Here the aim is to adjust the pressure until the Poisson's ratio of InN (wurtzite) comes within 0.003 of 0.359. Each run is a calculation with PET-OMAD-S in UPET. It should be kept in mind that runs are possible at 0, 1.5, 3 and 6 GPa and at no other settings.

To begin with, we try 0 GPa, and the result is 0.333. With the first run at an end of the range and its result too low, the remaining candidates lie on one side. 3 GPa is run next and gives 0.351. The change went the right way but fell short. A further step, to 6 GPa, yields 0.366. At this stage we have tried the neighbouring settings 3 GPa and 6 GPa. The target of 0.359 lies between their results, but neither falls within the tolerance, so the search stops here. The nearest result belongs to 6 GPa and equals 0.366. A linear estimate places the target at roughly 4.6 GPa.